Searching films that contain arsenic for a chosen work function

Here we look for a crystal with a work function of 4.529 eV, within 0.060 eV, among 10 films that contain arsenic. One candidate at a time is calculated with PBE using VASP.

The table below collects the mean nearest-neighbour distance for all candidates, known from earlier calculations.

| candidate | crystal structure | film | mean nearest-neighbour distance (Å) |
|---|---|---|---|
| CuAs2(100) | Pnnm | 7.1 Å | 2.3983 |
| TaAs(100) | – | 9 Å, As at the surface | 2.5830 |
| CaAl2InAs(11-20) | P3m1 | 6.6 Å | 2.7337 |
| Mo2AsP(100) | Pmn2_1 | 8.3 Å | 2.4214 |
| Ba4Al2SbAs(010) | – | 10 Å, As at the surface | 3.0921 |
| AlBAs2(110) | C2/m | 7.0 Å | 2.0695 |
| GaCo2As(001) | P2_1 | 9.4 Å | 2.3476 |
| CoAgAs2(11-20) | P-3m1 | 5.7 Å | 2.4256 |
| BaPtAs(001) | P2_13 | 6.8 Å | 2.6940 |
| BaRu2As2(101) | I4/mmm | 11.9 Å | 2.6184 |

Earlier results for films that contain arsenic show that those with a larger mean nearest-neighbour distance mostly have a smaller work function. We can use this to guide the choice. The first candidate is Mo2AsP(100), and its work function comes out as 4.378 eV. That falls short, so the next candidate is GaCo2As(001), with a smaller mean nearest-neighbour distance of 2.3476 Å. Its result is 4.494 eV. This crystal matches the target, which ends the search after two runs.